# Reaching a set strain normal to the plane in PtIrSi2 (Pmn2_1) by changing the biaxial strain in the (001) plane

Target: a strain normal to the plane of 1.0 % for PtIrSi2 (Pmn2_1), with a tolerance of 0.2 %. We vary the biaxial strain in the (001) plane and calculate each case with LDA in VASP. Only -2, -1, +1 and +2 % are possible settings for a run here.

At -2 % the result is 1.8 %.

So far the result is too high. The physics helps here: a crystal that is stretched in a plane usually gets thinner across it. Following that, we run +1 % and obtain -0.9 %.

From the last two runs, a straight line gives about -1.1 %. Closest available is -1 %, which gives 0.9 %.

That is within the tolerance, so the search stops here.